This search concerns GeO2 (Pbcn). We want the shear strain between [001] and [010] at which its minimum optical phonon frequency is 189 cm⁻¹, within 1 cm⁻¹. All runs use r2SCAN in the unnamed plane-wave code. The available settings are 0, +1.8, +3.6 and +5.4 %. No other values can be used.

First we calculate at 0 %. This gives 199 cm⁻¹. The result of the first run, at an end setting, is too high. This leaves settings on one side only. So +1.8 % is the next choice. It gives 196 cm⁻¹. From the last two runs, a straight line points to about +6.0 %. We use +5.4 %, the nearest available setting. The result is 182 cm⁻¹. A straight line through the last two points crosses the target near +3.6 %. The closest setting we can run is +3.6 %. It gives 189 cm⁻¹. This is within the tolerance, so the search ends.